Goal: find the strain along [001] under uniaxial stress at which the band gap of TaNO (P2_1/c) equals 1.87 eV to within 0.01 eV. Method: PBE calculations in CP2K. The structures used here are not relaxed with the same method. They were relaxed earlier with r2SCAN. For this question, the set of allowed settings is fixed: -3.6, -2.4, -1.2 and 0 %.

At 0 %, the first run gives 1.99 eV. The result of the first run, made at the edge of the range of settings, was above the target. This leaves settings on one side only. Of these, -2.4 % is run next, with the result 1.93 eV. The direction was right, but the step was too small. A run at -3.6 %, further in the same direction, gives 1.87 eV. The target is reached at -3.6 %, where the result is 1.87 eV. This required three runs.